There are 10 indium-doped crystals to choose from, and the one wanted has a maximum gap near the Fermi level of 0.68 eV, to within 0.08 eV. Its maximum gap near the Fermi level is found by calculations with LDA in VASP, done for one candidate after another. The following table shows the change in volume per atom of the candidates, which is known from earlier calculations.

```
candidate  crystal structure                      defect  change in volume (%)
ZnSiN2                  P3m1  In-doped, cell of 36 atoms                  2.08
Mg2ZnO3                 P3m1  In-doped, cell of 36 atoms                  2.53
HfGeO4                  Cmmm  In-doped, cell of 24 atoms                  4.10
Mg3Zn2O5                C2/m  In-doped, cell of 30 atoms                  4.23
Ga5As4P                  I-4  In-doped, cell of 30 atoms                  1.46
TiGeC2                P6_3mc  In-doped, cell of 32 atoms                  2.04
MgGa2O4               spinel  In-doped, cell of 28 atoms                  3.74
Si2GeO6                   C2  In-doped, cell of 36 atoms                  2.85
GaAlSb2                P-4m2  In-doped, cell of 32 atoms                  1.22
AlGa2AsP2               P3m1  In-doped, cell of 24 atoms                  1.97
```

Previous results for indium-doped crystals indicate that the maximum gap near the Fermi level is mostly larger where the change in volume per atom is larger. This relation guided the search.

The first calculation is for In-doped AlGa2AsP2 and gives 1.32 eV.

This is too high, so the next candidate has a smaller change in volume per atom: In-doped Ga5As4P, with 1.46 %. It gives 0.69 eV.

This is within the tolerance of the target, so this crystal is the one that was looked for.